### Electron affinity of films that contain oxygen: search for a target value

Target: an electron affinity of 5.500 eV, within 0.100 eV. Candidates: 13 films that contain oxygen. Method: PW91 in GPAW 26.7.0, one candidate per run. The input structures were relaxed with PBEsol prior to this work. Values of band gap for each candidate, from earlier calculations, are listed below.

| candidate | crystal structure | film | band gap (eV) |
|---|---|---|---|
| Ti4SO7(100) | – | 12 Å, S at the surface | 1.384 |
| MgZn2SnO4(010) | – | 11 Å, Sn at the surface | 2.116 |
| MgO(10-10) | wurtzite | 14.3 Å | 2.955 |
| TaNO(100) | C2/m | 12.4 Å | 2.241 |
| TiO2(001) | – | 9 Å, O at the surface | 2.670 |
| Te3Se2O10(001) | – | 9 Å, Se at the surface | 2.379 |
| AlGaO3(11-20) | R3c | 9.8 Å | 2.317 |
| GaInO3(0001) | R-3 | 18.8 Å | 1.767 |
| HfO2(100) | Pca2_1 | 10.4 Å | 4.181 |
| Ga2O3(100) | C2/m | 6.0 Å | 2.282 |
| MgZr2O5(001) | Cmcm | 15.6 Å | 3.587 |
| SnO2(001) | rutile | 8.0 Å | 0.621 |
| GeTe2O6(010) | P2_1/c | 13.8 Å | 2.564 |

The selection uses a trend from earlier results for films that contain oxygen: where the band gap is larger, the electron affinity is mostly smaller.

GeTe2O6(010) is calculated first and gives 4.259 eV. Too low. Moving to a smaller band gap, the next run is GaInO3(0001) (band gap 1.767 eV), with a result of 4.536 eV. The result falls short of the target. The next candidate has a smaller band gap: Ti4SO7(100) (1.384 eV), which gives 5.548 eV. The crystal therefore matches the target, and no further candidates are needed.